Target: a density of 6.5 g/cm³ (tolerance 0.2 g/cm³) among 11 crystals of two elements. I run BP86 in GPAW on one candidate after another. The mean atomic mass of each candidate, known before the search:

| candidate | structure | mean atomic mass (u) |
|---|---|---|
| SiC | wurtzite | 20.0 |
| MoTe2 | P6_3/mmc | 117.0 |
| InAs | wurtzite | 94.9 |
| SiC | P6_3mc | 20.0 |
| GaP | wurtzite | 50.3 |
| RuB2 | Pmmn | 40.9 |
| CdS | wurtzite | 72.2 |
| AlN | wurtzite | 20.5 |
| GaAs | wurtzite | 72.3 |
| TiO2 | P4_2/mnm | 26.6 |
| TaS2 | CdI2 type | 81.7 |

Earlier results for crystals of two elements show that those with a higher mean atomic mass mostly have a higher density. I use this to choose the next candidate.

The first crystal I calculate is SiC (wurtzite), with a density of 3.1 g/cm³.

The result is too low. Next is TaS2, with a mean atomic mass of 81.7 u, which is higher. It gives 6.4 g/cm³.

This is the crystal I was looking for, and the search ends after two runs.